Using PBEsol in VASP, we will calculate the minimum direct gap of 12 crystals that contain silicon one by one until we find one at 5.4 eV, allowing a deviation of 0.2 eV. One detail to keep in mind is that the crystal structures were relaxed with PBE before these calculations were made. As a starting point, the known mean atomic mass of every candidate is listed in the table below.

```
candidate	structure	mean atomic mass (u)
Ge2SiN4	Cc	32.8
HgSiO3	C2/m	55.3
HfSi2SnO8	Cmmm	40.1
ZrSiGeO6	P2	32.0
HfTi2Si3C6	Cm	35.9
Y2Si2O7	C2/m	31.5
SiO2	P6_3/mmc	20.0
Si2GeSnO8	C2	31.3
SiC	P-6m2	20.0
CdSi2SnO7	C2	36.3
Cd2SiO4	Pbam	45.3
Hf3Si3N8	Imm2	52.3
```

Since earlier results for crystals that contain silicon show that a higher mean atomic mass mostly comes with a smaller minimum direct gap, the mean atomic mass gives us a hint about where to look.

First on the list is Ge2SiN4, which gives a minimum direct gap of 2.4 eV. This is too low, so a crystal with a lower mean atomic mass is taken next: SiO2, with 20.0 u. It gives 5.4 eV. This crystal matches the target, which ends the search after two runs.